The aim of this search is to find which of 11 crystals that contain praseodymium has a formation energy of -2.05 eV/atom, within 0.10 eV/atom. The formation energy is calculated for one candidate at a time with PBEsol in the unnamed code.

The volume per atom of each candidate is known from earlier calculations and is listed below.

| candidate | volume per atom (Å³) |
|---|---|
| PrBi2BrO4 (P4/mmm) | 17.4 |
| PrYO2F2 (R3m) | 13.7 |
| PrBi2ClO4 (P4/mmm) | 16.8 |
| Pr2TiCdO6 (Fm-3m) | 12.9 |
| LaPrZn6Si4 (P6/mmm) | 17.3 |
| Pr2TiMnO6 (Fm-3m) | 11.1 |
| Pr2TiCoO6 (Fm-3m) | 11.0 |
| Pr2TiNiO6 (Fm-3m) | 11.3 |
| KPrH2 (P-3m1) | 17.4 |
| Pr2TiZnO6 (Fm-3m) | 11.6 |
| PrGa3Pt (I-4m2) | 18.4 |

Within crystals that contain praseodymium, earlier results suggest that the formation energy is mostly higher where the volume per atom is larger. The candidates are chosen with this in mind.

1. The first candidate is PrYO2F2, whose formation energy comes out as -3.82 eV/atom.
2. As the value is too low, the search moved to a larger volume per atom, taking PrGa3Pt (18.4 Å³). The outcome was -0.70 eV/atom.
3. A linear estimate from the last two results suggests a volume per atom of roughly 16.4 Å³. The closest remaining candidate is PrBi2ClO4, with 16.8 Å³, whose calculation yielded -2.03 eV/atom.

This crystal meets the requirement, and the search is accordingly closed.